Among 15 crystals that contain gallium, one with a minimum optical phonon frequency of 83 cm⁻¹, within 4 cm⁻¹, was sought. Each candidate was calculated in turn with PET-OMat-S in UPET. Each candidate's bulk modulus, known from previous calculations, is shown in the table below.

| candidate | bulk modulus (GPa) |
|---|---|
| Al2Ga3Bi2Sb3 (R3m) | 40.06 |
| NbGaCS (R3m) | 97.82 |
| Al4GaCo5 (P4/mmm) | 174.87 |
| Cr4GaInC2 (P-6m2) | 139.58 |
| Ga2FeO4 (spinel) | 163.20 |
| GaAlSb2 (P2/m) | 43.05 |
| SrGa2As2 (P2_1/c) | 39.78 |
| Ga2SiS (I-42d) | 59.81 |
| ZnGaInTe4 (I-4) | 27.04 |
| Ga4InN5 (R3m) | 151.08 |
| Ga3In4As7 (R3m) | 51.37 |
| ScGa5N6 (Cm) | 158.61 |
| HfTiGa4 (Pmmm) | 92.57 |
| GaIn2Sb2As (I-4m2) | 41.91 |
| GaCu2Ag3Pd2 (Pmmm) | 118.68 |

The choice was guided by earlier results for crystals that contain gallium, in which a higher bulk modulus mostly went with a higher minimum optical phonon frequency. The first candidate was GaIn2Sb2As, with a minimum optical phonon frequency of 43 cm⁻¹. This was too low, so a crystal with a higher bulk modulus came next: NbGaCS, whose bulk modulus was 97.82 GPa. It gave 120 cm⁻¹. A linear estimate from the last two results pointed to a bulk modulus of about 70.95 GPa. The nearest remaining candidate was Ga2SiS (59.81 GPa), which gave 82 cm⁻¹. Its result matched 83 cm⁻¹ within the tolerance, which made it the crystal looked for.